The question considered here is which share of Al replaced by Y brings the lattice parameter a of AlCuO2 (R-3m) to 3.1193 Å, to within 0.0300 Å. It is answered by calculations in MACE with MACE-MPA-0. Runs were possible at 0, 33.3, 66.7 and 100 % only, and the discussion below is confined to these settings.

The search begins at 66.7 %, where the result is 3.3293 Å. Because the value is too high and one run does not show which way to move, a second setting, 0 %, is tried. The result there is 2.8975 Å. From the last two runs, a linear estimate gives about 34 %. Of the available settings, 33.3 % lies closest, and it yields 3.1010 Å. The result agrees with the target of 3.1193 Å to within the tolerance, so no further runs are required.